### Search among crystals that contain selenium for a chosen elastic constant C13

This entry searches 11 crystals that contain selenium for an elastic constant C13 of 10.35 GPa, within 1.00 GPa. Each candidate is calculated in turn with r2SCAN in VASP 6.6.1.

Earlier calculations give the volume per atom of each candidate. They are listed below.

\begin{tabular}{lrr}
\hline
candidate & structure & volume per atom (Å³) \\
\hline
CsKCdSe2 & P-4m2 & 35.55 \\
Cd3Se2S & I-4m2 & 27.71 \\
Bi2SeO2 & I4/mmm & 18.66 \\
CdSe & wurtzite & 28.93 \\
Ga4SeC2S & I-4 & 16.43 \\
HgSe & wurtzite & 29.73 \\
Ge3TeSeS & P3m1 & 24.09 \\
Cd4SeS3 & P3m1 & 26.29 \\
AlCdCuHgSe4 & I-4 & 25.13 \\
Mg2SeS & P3m1 & 24.33 \\
HgSe & P3\_221 & 27.84 \\
\hline
\end{tabular}

For crystals that contain selenium, the elastic constant C13 mostly falls as the volume per atom rises. Earlier results show this. The choice of the next candidate follows it.

The search starts with Bi2SeO2. The result is 45.46 GPa. This is too high. A crystal with a larger volume per atom is next: HgSe (P3_221), with 27.84 Å³. It gives 10.94 GPa. The crystal meets the target. No further candidates are needed.